The task is to find which of 13 crystals of three elements has a density of 4.2 g/cm³, to within 0.3 g/cm³. The density is calculated for one candidate at a time with PBE in VASP. The mean atomic mass of each candidate is already known and is listed below.

\begin{tabular}{lrr}
\hline
candidate & structure & mean atomic mass (u) \\
\hline
GaInPb3 & R3m & 161.2 \\
NbNiTe3 & cubic perovskite & 106.9 \\
Mg3Sn3N & P6\_3/mcm & 63.3 \\
HfB4C & P6/mmm & 39.0 \\
CePt3B & P4mm & 147.2 \\
BaTa2Tl3 & P6/mmm & 185.4 \\
GeSb2Te4 & I-4m2 & 118.1 \\
Dy2BiP3 & P-6m2 & 104.5 \\
Sc3Ga2As & P4/mmm & 58.2 \\
Y3AlN4 & Pm-3m & 43.7 \\
BeGaN & P4/nmm & 30.9 \\
Li2ClF & R-3m & 17.1 \\
ScHf2O2 & P4/mmm & 86.8 \\
\hline
\end{tabular}

In crystals of three elements, earlier calculations show the density tending to be higher when the mean atomic mass is higher. Candidates are chosen with this in mind.

The first calculation, for BaTa2Tl3, yields 11.5 g/cm³. Since the value is too high, the search moves to a lower mean atomic mass and takes Sc3Ga2As (58.2 u), which yields 5.0 g/cm³. From the last two results, a linear estimate puts the target at a mean atomic mass of roughly 42.5 u. Among those left, Y3AlN4 is nearest with 43.7 u. It yielded 5.3 g/cm³. Y3AlN4 went the wrong way, against the expected trend. Evidently the mean atomic mass does not decide the matter alone. Being too high, this points towards a lower mean atomic mass. The candidate BeGaN, with a mean atomic mass of 30.9 u, gives 4.2 g/cm³. The result lies within tolerance of the target of 4.2 g/cm³, so the search closes with this crystal.